Here we search for the biaxial strain in the (0001) plane that brings the mean nearest-neighbour distance of CoNi3Si4 (R3) to 2.3450 Å, to within 0.0010 Å. Each trial is a calculation with PBE in the unnamed code. Only -2, -1, 0, +1 and +2 % are available as settings for the runs, and any answer must be chosen from among them.

We begin with a first run at 0 %, which gives 2.3528 Å.
Because the current value is too high, we need to push it the other way. Here a basic physical fact helps: stretching a crystal usually moves its atoms apart. Following it, we choose −2 % and obtain 2.3385 Å.
A straight line through the last two runs reaches the target at about −1.1 %. The nearest setting available is −1 %, and it gives 2.3450 Å.
That result is close enough to the target, 2.3450 Å, and the search ends after three runs.

The following table sums up each run discussed so far, starting with the earliest.

| strain (%) | mean nearest-neighbour distance (Å) |
|---|---|
| 0 | 2.3528 |
| −2 | 2.3385 |
| −1 | 2.3450 |